### Finding the biaxial strain in the (001) plane that gives Mo4Te5Se3 (Pm) the right minimum direct gap

At what biaxial strain in the (001) plane does Mo4Te5Se3 (Pm) arrive at a minimum direct gap of 0.81 eV, give or take 0.01 eV? The search below answers this with rev-vdW-DF2 calculations in Quantum ESPRESSO. Runs are available at -3, -2, -1 and 0 % and at no other settings.

At 0 %, the opening run comes out at 0.84 eV.

The search began at the edge of the range, where the result turned out too high. That narrowed the options to settings on one side only, and the following run, with -1 %, gives 0.81 eV. That is within the tolerance, so the search ends there, after two runs.